**Screening films that contain sodium by surface energy**

Which of 9 films that contain sodium has a surface energy of 0.354 J/m², within 0.030 J/m²? The surface energy is calculated with PBE in the unnamed plane-wave code for one candidate at a time. Listed below is the mean nearest-neighbour distance of each candidate, taken from earlier calculations.

\begin{tabular}{lrrr}
\hline
candidate & crystal structure & film & mean nearest-neighbour distance (Å) \\
\hline
NaCuCl2(11-20) & P3m1 & 6.1 Å & 2.359 \\
NaFeO2(11-20) & R-3m & 7.6 Å & 1.994 \\
NaHg2(10-11) & P6/mmm & 10.7 Å & 3.090 \\
Na2Zn(101) & I4/mcm & 9.0 Å & 2.911 \\
Na2CoRuO4(010) & C2/m & 4.5 Å & 2.031 \\
Na2Au2GePb(010) & Cm & 9.3 Å & 2.763 \\
NaY2ScS4(010) & C2/m & 7.7 Å & 2.634 \\
NaFeF3(110) & Cmcm & 9.0 Å & 2.053 \\
NaCuO2(010) & C2/m & 8.3 Å & 1.876 \\
\hline
\end{tabular}

The choice is guided by earlier results for films that contain sodium: in these, a larger mean nearest-neighbour distance mostly comes with a lower surface energy.

The first candidate is NaY2ScS4(010), and its surface energy comes out as 0.924 J/m². With the result above the target, NaHg2(10-11) is chosen for its larger mean nearest-neighbour distance of 3.090 Å. It gives 0.241 J/m². Taking a straight line through the last two results, a mean nearest-neighbour distance of about 3.015 Å should meet the target. This makes Na2Zn(101), at 2.911 Å, the next choice, and it gives 0.274 J/m². Next, because the value is too low, comes Na2Au2GePb(010), whose mean nearest-neighbour distance of 2.763 Å is smaller. Its result is 0.476 J/m². The search ends here without a suitable crystal. Its guiding rule, applied to the results obtained so far, points to a mean nearest-neighbour distance between 2.763 Å and 2.911 Å, yet no remaining candidate lies in this interval. Closest was Na2Zn(101), with 0.274 J/m².